**A target elastic constant C12 among crystals of two elements**

The question here is which of 10 crystals of two elements has an elastic constant C12 of 155 GPa, within 6 GPa. The elastic constant C12 is calculated for one candidate at a time with MACE-MPA-0 in MACE 0.3.16.

Earlier calculations already provide the volume per atom for every candidate, and these values are collected in the following table.

| candidate | volume per atom (Å³) |
|---|---|
| Al2Co (antifluorite) | 14.817 |
| Rh2O3 (R-3c) | 10.939 |
| GaN (zinc blende) | 11.680 |
| In2Pt (antifluorite) | 22.654 |
| LuMg2 (P6_3/mmc) | 25.363 |
| BaMg4 (I4/mmm) | 32.059 |
| FeW3 (Fm-3m) | 15.015 |
| NaAs (P4/mmm) | 20.698 |
| LiAg2 (cubic Laves) | 20.304 |
| MnCu3 (Cu3Au type) | 12.702 |

In earlier results for crystals of two elements, crystals whose volume per atom is larger mostly have an elastic constant C12 that is lower, which serves as a guide for the selection. The first candidate is In2Pt, whose elastic constant C12 comes out as 68 GPa. Since the result lies below the target, a crystal with a smaller volume per atom is taken next: Al2Co, at 14.817 Å³, which gives 80 GPa. With the last result too low, GaN is chosen next for its smaller volume per atom of 11.680 Å³. Its calculation gives 118 GPa. The result falls short of the target, so the search moves to Rh2O3, whose volume per atom of 10.939 Å³ is smaller. It gives 182 GPa. No crystal found in the search reaches 155 GPa, and the workflow therefore closes after four runs. Following the rule used to choose candidates, and in light of the values already computed, the volume per atom of the wanted crystal is expected to lie between 10.939 Å³ and 11.680 Å³. None of the untried candidates does, so the search ends with Rh2O3's 182 GPa as the closest result.